### Matching a wanted electron affinity within films with (001) faces that contain selenium

The goal is a crystal with an electron affinity of 3.2 eV. A deviation of up to 0.1 eV is accepted. There are 13 films with (001) faces that contain selenium to choose from. We calculate them one by one with r2SCAN in VASP 6.6.1. The following table lists the band gap of the candidates. All values come from earlier calculations.

\begin{tabular}{lrrr}
\hline
candidate & crystal structure & film & band gap (eV) \\
\hline
Pb4TeSe2S(001) & C2/m & 21.3 Å & 0.928 \\
RbBSe3(001) & P2\_1/c & 11.9 Å & 1.885 \\
LuAgSe2(001) & P2\_12\_12\_1 & 20.1 Å & 1.648 \\
SnSe(001) & rock salt & 6.0 Å & 1.206 \\
PbSe(001) & rock salt & 6.2 Å & 1.683 \\
Pb3Se2S(001) & Immm & 12.8 Å & 1.223 \\
PtSnSe(001) & P2\_13 & 9.5 Å & 0.603 \\
RuSe2(001) & Pa-3 & 12.0 Å & 0.767 \\
Cs2Se(001) & Pnma & 21.4 Å & 2.085 \\
Pb3TeSe2(001) & Immm & 13.2 Å & 1.208 \\
KHgSe(001) & C2/m & 7.2 Å & 1.171 \\
CaSe(001) & rock salt & 14.7 Å & 2.638 \\
MgSe(001) & rock salt & 8.2 Å & 2.494 \\
\hline
\end{tabular}

In earlier results for films with (001) faces that contain selenium, the band gap and the electron affinity mostly move in opposite directions. A larger band gap thus points to a smaller electron affinity. This guides the choice.

First comes Pb3TeSe2(001). Its result is 3.6 eV. Since the result is too high, LuAgSe2(001) comes next. Its band gap of 1.648 eV is larger. The calculation gives 4.4 eV. For LuAgSe2(001), the value moved away from the target, contrary to the rule of thumb. The band gap alone does not decide the result. We continue. Since the result is too high, MgSe(001) comes next. Its band gap of 2.494 eV is larger. The calculation gives 3.1 eV. This is the crystal that was looked for. The search took three runs.